Selecting from crystals that contain oxygen by minimum direct gap

We seek, among 10 crystals that contain oxygen, a crystal with a minimum direct gap of 3.25 eV. A deviation of 0.20 eV is accepted. Each candidate is calculated separately with HISS, using the unnamed plane-wave code. The table below gives the volume per atom of each candidate, taken from earlier calculations.

```
candidate  structure  volume per atom (Å³)
YGaO3           R-3c                  10.8
ScNbO4          P2/c                  11.5
MgGaInO4         R3m                  11.4
BaSr3O4        Pm-3m                  18.1
Ta2O5           Cmmm                  13.6
MgO         wurtzite                  11.7
La2TaN3O        Immm                  14.6
CdO         wurtzite                  16.0
LaGaO3          R-3c                  11.6
Y2TaN3O         Immm                  13.4
```

For crystals that contain oxygen, earlier results indicate that the volume per atom and the minimum direct gap tend to move in opposite directions. This informs which candidate to try. The starting candidate is ScNbO4. The value obtained is 6.13 eV. The result lies above the target. We therefore turn to a crystal with a larger volume per atom: La2TaN3O, at 14.6 Å³. Its value is 1.80 eV. A linear estimate from the last two results points to a volume per atom near 13.6 Å³. The closest candidate left is Ta2O5, with 13.6 Å³. Its value is 5.12 eV. This search closes without a result after three runs. Its guiding rule and the values found so far point to a volume per atom above 13.6 Å³ and below 14.6 Å³. No candidate left untried lies in that window. The best approach was 1.80 eV, for La2TaN3O.